# Which of the crystals that contain gallium reaches a target density

The target is a density of 3.1 g/cm³, with a tolerance of 0.2 g/cm³. We compute candidates from 9 crystals that contain gallium one after the other, using PET-OMat-S in UPET. We start from the mean atomic mass, which is known for all candidates:

```
candidate     structure  mean atomic mass (u)
Al2GaInSbAs3         Pm                  73.1
Ga2Tl2Te3Se        Cmcm                 126.2
GaIr2Ge          P2_1/c                 131.7
CaLiGaP2          I-4m2                  35.7
Ga3AlAs4             Cc                  67.0
GaInAsP              Pm                  72.6
LaGaNi4           P-6m2                  73.9
MgZnGa2Ge2         P3m1                  62.4
GaAlP2           Pmn2_1                  39.7
```

Earlier results for crystals that contain gallium show that those with a higher mean atomic mass mostly have a higher density. This guides the choice of the next candidate.

We start with LaGaNi4. The calculation gives 8.2 g/cm³.

This is too high, so we take a crystal with a lower mean atomic mass next: CaLiGaP2, whose mean atomic mass is 35.7 u. It gives 3.2 g/cm³.

With its value inside the tolerance around the target of 3.1 g/cm³, this crystal completes the search after two runs.